**Selection among crystals of space group P6_3/mmc by linear thermal expansion coefficient at 300 K**

This section describes a search among 15 crystals of space group P6_3/mmc for one whose linear thermal expansion coefficient at 300 K equals 15.0 ×10⁻⁶/K, within 0.9 ×10⁻⁶/K. Each candidate is calculated individually with PBEsol in VASP.

The shear modulus of each candidate is known from earlier calculations and is listed below.

```
candidate  shear modulus (GPa)
MoC                      89.14
Li2CuSb                  31.52
Li2CuAs                  41.03
GaAuO2                   58.55
Pt                       65.15
KHgAs                    16.88
KAuTe                    16.81
SrAgP                    39.85
C                       532.75
TiBeSi                  109.41
HfBeSi                  125.83
Ca                        8.56
ZrBeSi                  122.57
BaLiBi                   23.01
BaMg2                    14.48
```

For crystals of space group P6_3/mmc, previous results indicate that the linear thermal expansion coefficient at 300 K is mostly smaller where the shear modulus is higher. The next candidate is chosen on this basis. For Li2CuSb, the first crystal considered, the calculation gives 16.4 ×10⁻⁶/K. The target has been exceeded, which calls for a higher shear modulus. The next candidate is Pt, with 65.15 GPa, and the result is 8.8 ×10⁻⁶/K. From the last two results, a linear estimate indicates a shear modulus of approximately 37.71 GPa. The next candidate is therefore SrAgP (39.85 GPa), with the result 14.5 ×10⁻⁶/K. This is the crystal that was sought, and the search concludes here.